Our aim was to locate the strain along [0001] under uniaxial stress at which GaIn3O6 (R3) has a uniaxial stress of −2.3 GPa, allowing a deviation of 0.5 GPa, and we did this through a series of PET-MAD-S 1.6 calculations in UPET. The set of settings we were able to run comprises -2.4, -1.2, +1.2 and +2.4 % and nothing else.

A first run at +2.4 % yielded 4.6 GPa. Since more stretching needs more tensile stress, and the value found so far was too high, the search shifted to −1.2 %, where the result was −2.3 GPa. That is close enough to the target of −2.3 GPa, and no further runs were needed.